The exercise asked at which shear strain between [1-100] and [0001] the Fermi velocity of Au (hcp) reached 12.546 ×10⁵ m/s, within 0.008 ×10⁵ m/s. Calculations with PBEsol in Quantum ESPRESSO 7.5 were used to answer it. We took the crystal structures as previously relaxed with PBE. The available settings were 0, +1.8, +3.6 and +5.4 %, and no calculations were made between or beyond them.

A first run was made at 0 %. It gave 12.668 ×10⁵ m/s. With the first run at the end of the available range and its result too high, every remaining candidate lay on one side. We took +3.6 % next and obtained 12.548 ×10⁵ m/s. With the result inside the tolerance around the target of 12.546 ×10⁵ m/s, the search finished after two runs.